The task is to find the biaxial strain in the (001) plane at which Zr3Hf3SiC2N3 (Cm) has a density of 9.67 g/cm³, within 0.01 g/cm³. The calculations use PBEsol in VASP 6.6.1. Runs are possible only at -0.8, 0, +0.8 and +1.6 %.

The first run is at 0 % and gives 9.57 g/cm³. So far the value is too low. It is known that stretching a crystal usually lowers its density. This points to -0.8 % as the next setting. The result is 9.66 g/cm³. This is within the tolerance. The search ends.